Tuning the strain normal to the plane of MgO (rock salt) through the biaxial strain in the (001) plane

This study searches for the biaxial strain in the (001) plane that brings the strain normal to the plane of MgO (rock salt) to -0.5 %, to within 0.1 %, using r2SCAN calculations in GPAW. Only the settings -1.6, -0.8, +0.8 and +1.6 % were available for the runs.

Starting from +1.6 %, the first result is -0.9 %. At this point the result is too low. It is known that a crystal that is stretched in a plane usually gets thinner across it. This points the search toward +0.8 %, where the value is -0.5 %. This is within the tolerance of the target, so the search ends here.